**Finding the strain along the line at right angles to a shortest lattice vector under uniaxial stress that gives ZrPtSn2Se4S4 (single layer) a target band gap**

The aim is to find the strain along the line at right angles to a shortest lattice vector under uniaxial stress at which ZrPtSn2Se4S4 (single layer) has a band gap of 0.638 eV, to within 0.004 eV. Calculations use PBEsol in GPAW. The geometries used here come from a prior r2SCAN relaxation. The available settings are 0, +0.75, +1.5 and +3 %. No other settings can be run.

First run: +3 %, giving 0.527 eV.

The search started at an end of the range. That result is too low. The remaining settings all lie on one side. We run +0.75 % next and obtain 0.638 eV.

This value is within the tolerance of the target. The search took two runs in total.